At which biaxial strain in the (001) plane does the density of PdPtSi (Pm) come to 12.864 g/cm³, within 0.009 g/cm³? The question is addressed by calculations with PBEsol, carried out in VASP. Calculations are available only at 0, +0.75, +1.5 and +2.25 %, so the question can be answered only for these settings.

At 0 %, the initial calculation yields 12.931 g/cm³.

Given that stretching a crystal usually lowers its density, and that the present value is too high, the setting +0.75 % follows. Its result is 12.867 g/cm³. With this value inside the tolerance, no further runs are needed.